The question is at which pressure the volume per atom of GaP (wurtzite) reaches 19.761 Å³, within 0.020 Å³. Calculations with PBEsol in the unnamed code answer it. Values can be obtained at 0, 0.5, 1, 1.5 and 2 GPa, but not in between.

Starting at 0 GPa, the value is 20.097 Å³. The result so far is too high. Since pressure lowers the volume per atom, the next setting is 1 GPa. It gives 19.867 Å³.

A straight line through the last two runs reaches the target at about 1.46 GPa. The nearest setting available is 1.5 GPa. It gives 19.758 Å³. This lies close enough to the target of 19.761 Å³. The search stops after three runs.

The table that follows summarises the runs. Their order is the order of calculation.

```
pressure (GPa),volume per atom (Å³)
0,20.097
1,19.867
1.5,19.758
```